Adjustment of the volume per atom of SiO2 (P3_221) by variation of pressure

Calculations with BKS in LAMMPS were used to establish at which pressure the volume per atom of SiO2 (P3_221) comes to 12.328 Å³, with a tolerance of 0.050 Å³. Calculations are available only at 0, 1.5, 3 and 4.5 GPa.

The first run, at 0 GPa, gave 12.720 Å³. As the result is too high and pressure lowers the volume per atom, the search was moved accordingly. With 3 GPa, 11.950 Å³ was obtained. A straight line through the last two runs reaches the target at about 1.5 GPa. The nearest available setting, 1.5 GPa, gave 12.300 Å³. This lies within the tolerance, and the search was completed.